We search 8 crystals of space group P31m for one with a minimum direct gap of 1.850 eV, within 0.090 eV. One candidate at a time is calculated with SCAN in VASP 6.6.1. Before these calculations, the structures had been relaxed with PBEsol, which is a different method. The mean atomic mass is known for all candidates and is given below.

```
candidate   mean atomic mass (u)
AlGa5P6                     46.8
AlGa5N6                     38.3
Al3Ga2BN6                   26.3
Al6SbAs5                    54.9
Ga5InN6                     45.6
ScAl2Ga3N6                  32.7
AlGa5Sb6                    92.2
AlGa5As6                    68.8
```

Among crystals of space group P31m, a higher mean atomic mass mostly goes with a smaller minimum direct gap, as earlier results show. We use this to choose among the candidates. Starting with AlGa5Sb6, we obtain 0.176 eV. The result is below the target. The next choice is a crystal with a lower mean atomic mass: AlGa5As6, at 68.8 u. It gives 0.861 eV. Linear estimate from the last two results: mean atomic mass about 35.0 u. The nearest remaining candidate, ScAl2Ga3N6 at 32.7 u, gives 3.173 eV. From the last two results, a straight line points to a mean atomic mass near 53.4 u. Al6SbAs5 is nearest among those left, with 54.9 u, and gives 1.780 eV. The value is within the tolerance. This crystal is therefore the one sought, and the search ends after four runs.